The target is a transverse speed of sound of 1.084 km/s for NaI (rock salt), within 0.020 km/s. To find the share of Na replaced by Cs that gives it, runs with PBEsol in Quantum ESPRESSO were made. Runs are restricted to 0, 25, 75 and 100 %, and no intermediate settings can be computed.

A first run at 75 % results in 1.129 km/s. This is above the target, and one run does not show which way to go, so a second run is made at 100 %. It gives 1.070 km/s. With this, the search is complete after two runs.